The question here is which of 12 point defects in crystals that contain carbon has a change in volume per atom of 3.39 %, within 0.20 %. We calculate the change in volume per atom one candidate at a time with PET-OMAD-S in UPET 0.3.1.

Earlier calculations give us the distance to the site's neighbours of every candidate, as listed here:

| candidate | crystal structure | defect | mean distance to neighbours (Å) |
|---|---|---|---|
| Ta3NbC4 | Cmmm | Mo-doped, cell of 32 atoms | 2.22 |
| Zr2Hf3C5 | R-3m | 6.67% P | 2.47 |
| Ta4NbC5 | R-3m | 8.33% Hf | 2.26 |
| WSiC2 | P6_3mc | 5.56% Bi | 2.24 |
| TiMoC2 | R-3m | Pb-doped, cell of 28 atoms | 2.30 |
| ZnCdC2O6 | R-3 | 12.5% Ga | 1.76 |
| ZrNb3C4 | R-3m | Hf-doped, cell of 32 atoms | 2.28 |
| MoSi5C6 | Cm | N-doped, cell of 36 atoms | 1.92 |
| NbWMoC3 | P3m1 | B-doped, cell of 24 atoms | 2.24 |
| Ti2GeC | P6_3/mmc | Mo-doped, cell of 32 atoms | 2.11 |
| HfSi5Ge2C4 | Pmm2 | 25% N | 1.93 |
| Ti3Ta2Nb3C4 | P3m1 | 25% Cl | 2.76 |

To choose the next candidate, we lean on earlier results for point defects in crystals that contain carbon, which show that those with a larger distance to the site's neighbours mostly have a larger change in volume per atom.

1. We start with Mo-doped Ti2GeC, and its change in volume per atom comes out as -0.25 %.
2. With the value below the target, Pb-doped TiMoC2 is tried next for its larger distance to the site's neighbours of 2.30 Å. The result is 3.45 %.

That settles it: this is the crystal we were looking for, found after two runs.